Selection of a crystal with a given formation energy from a set of crystals that contain tantalum

Calculations with LDA in SIESTA are used to find, among 9 crystals that contain tantalum, a crystal whose formation energy equals -0.7856 eV/atom to within 0.1000 eV/atom. Only one candidate is calculated at a time.

The following table lists the mean nearest-neighbour distance of the candidates as determined in earlier calculations.

\begin{tabular}{lrr}
\hline
candidate & structure & mean nearest-neighbour distance (Å) \\
\hline
TaPt2Te2Se4 & C2/m & 2.5884 \\
Hf2TaWC4 & C2/m & 2.2080 \\
HfTa2WSi4 & Pm & 2.5215 \\
KTaO3 & Pnma & 2.0535 \\
ZrTa & R-3m & 2.9966 \\
K2TaNbO6 & Fm-3m & 2.1369 \\
TaWSi2 & P-6m2 & 2.5347 \\
Ta6WGe7 & C2/m & 2.5987 \\
Ta2WMo & Heusler & 2.7545 \\
\hline
\end{tabular}

Among crystals that contain tantalum, earlier results indicate that the formation energy is mostly higher where the mean nearest-neighbour distance is larger. This trend was used in selecting candidates.

Starting with TaWSi2, a value of -0.2226 eV/atom is obtained.

A crystal with a smaller mean nearest-neighbour distance is required because the result lies above the target. HfTa2WSi4, with a mean nearest-neighbour distance of 2.5215 Å, is calculated next and gives -0.4688 eV/atom.

As the value exceeds the target, a candidate with a smaller mean nearest-neighbour distance is chosen, namely Hf2TaWC4 (2.2080 Å), which yields -0.7634 eV/atom.

This is within the tolerance of the target, -0.7856 eV/atom, and this crystal is therefore identified as the one sought. The search ended after three runs.